Finding a crystal with a chosen bulk modulus among crystals that contain lanthanum

Which of 11 crystals that contain lanthanum has a bulk modulus of 23.6 GPa, within 5.0 GPa? The bulk modulus is calculated with MACE-MPA-0 in MACE, one candidate at a time.

The formation energy of every candidate is known from previous calculations and is tabulated as follows.

```
candidate    structure  formation energy (eV/atom)
La2ScGaO6       P4/mmm                      -3.131
LaInRh2Pb         I4mm                      -0.417
Sr2LaTaAs4        C2/m                      -0.966
LaYCu2O4          P2/m                      -2.481
La8Te3Se3N4         Pm                      -1.766
LaScO3            P2/m                      -3.516
AcLa7            Fm-3m                       0.005
LaNd3Zr4O14       R-3m                      -3.590
La4AlGa3O12        R-3                      -2.992
La4Te3SO4           Cm                      -2.557
KLaZr2O6          Pmm2                      -3.305
```

Within crystals that contain lanthanum, earlier data show that crystals with a higher formation energy mostly have a lower bulk modulus. This is used to direct the search.

The first candidate is LaInRh2Pb, whose bulk modulus comes out as 79.4 GPa.

The result exceeds the target, so the search turns to a higher formation energy. With AcLa7, whose formation energy is 0.005 eV/atom, the value is 22.8 GPa.

This crystal is the one sought, and the search ends here.